Let's find, for Al2Ga4As3P3 (P1), the strain along [010] under uniaxial stress at which the mean nearest-neighbour distance is 2.3626 Å, allowing 0.0007 Å either way. The calculations are done with PET-MAD-S 1.6+D3(BJ) in UPET 0.3.1. The runs available to us cover -3, -2, -1 and 0 %, and nothing in between.

At 0 %, the first calculation comes out at 2.3770 Å. So far the result is too high. We know that stretching a crystal usually moves its atoms apart. That points us to -2 %, which comes out at 2.3674 Å. Put a straight line through the last two results and it crosses the target around -3.0 %. The closest setting on offer is -3 %, which gives 2.3624 Å. Close enough to 2.3626 Å, and the search ends after three runs.